# Picking out one of the crystals that contain titanium by its volume per atom

The aim is to find, among 13 crystals that contain titanium, a crystal whose volume per atom is 13.11 Å³ to within 0.40 Å³. Each candidate is calculated in turn with MS2 using GPAW 26.7.0.

The mean atomic mass is already known for every candidate and is listed below.

```
candidate	structure	mean atomic mass (u)
Ti3CN2	P-3m1	30.6
TiH2	fluorite	16.6
TiTaSi	half-Heusler	85.6
TiGaAu	half-Heusler	104.9
TiTaAl2	Cmmm	70.7
BaTiO3	Amm2	46.6
CaTiO3	cubic perovskite	27.2
TiPdGe	half-Heusler	75.6
TiSiO4	Cmmm	23.3
TiNb2PdSi4	Pm	56.6
TiAg2WO6	R3	54.3
TiSi2	fluorite	34.7
TiTaNbCo9	P4mm	71.0
```

The choice of candidates is guided by earlier results for crystals that contain titanium, in which a higher mean atomic mass has mostly gone together with a larger volume per atom.

TiPdGe was calculated first and gives a volume per atom of 17.08 Å³. The result is too high, so a crystal whose mean atomic mass is lower comes next. That is BaTiO3 (46.6 u), which gives 12.94 Å³. This crystal fits the requirement, so no further candidates need to be checked.